The share of Au replaced by Cu needed for a chosen volume per atom in ScAu (CsCl type)

The question is at which share of Au replaced by Cu the volume per atom of ScAu (CsCl type) reaches 17.69 Å³, within 0.10 Å³. We answer it with r2SCAN calculations in VASP. The settings we can actually compute are 0, 25, 50, 75 and 100 %, and no others.

We start at 50 % and get 18.33 Å³. That is too high. One run does not tell us which way to go, so we try 100 % next and get 17.03 Å³. A linear estimate through the last two runs points to about 75 %. We run the nearest setting, 75 %, and obtain 17.72 Å³. That is inside the tolerance. No further runs are needed.